**Matching a wanted surface energy with one of the films with (110) faces that contain gold**

Which of 9 films with (110) faces that contain gold has a surface energy of 0.82 J/m², within 0.05 J/m²? We calculate the surface energy for one candidate at a time, with PBE in VASP.

From earlier calculations we already know the mean nearest-neighbour distance for each candidate:

| candidate | crystal structure | film | mean nearest-neighbour distance (Å) |
|---|---|---|---|
| InAu(110) | P4/mmm | 5.3 Å | 2.979 |
| TiCoAuMo(110) | P4mm | 9.0 Å | 2.529 |
| Ni2AuSn(110) | Heusler | 4.4 Å | 2.621 |
| Fe2CoAu(110) | Pmmm | 6.5 Å | 2.444 |
| NiAu(110) | P4/mmm | 6.3 Å | 2.623 |
| CuAu(110) | P4/mmm | 10.1 Å | 2.708 |
| ScAuGe(110) | half-Heusler | 6.7 Å | 2.706 |
| Ni2AuIr(110) | Pmmm | 6.5 Å | 2.552 |
| InAuSn(110) | I4mm | 9.3 Å | 2.859 |

Earlier results for films with (110) faces that contain gold show that those with a larger mean nearest-neighbour distance mostly have a lower surface energy. We use this to guide the choice.

1. Candidate one is Ni2AuIr(110), and its surface energy is 1.54 J/m².
2. Too high. We pick a crystal with a larger mean nearest-neighbour distance, InAuSn(110) (2.859 Å), and get 0.28 J/m².
3. The last two results give a linear estimate of about 2.727 Å for the mean nearest-neighbour distance. Of the remaining crystals, CuAu(110), at 2.708 Å, is nearest, and it gives 1.09 J/m².

After three runs, we stop. The results and the search rule point to a mean nearest-neighbour distance between 2.708 Å and 2.859 Å for the wanted crystal. No candidate left untried has a value there. The nearest we found was 1.09 J/m², for CuAu(110).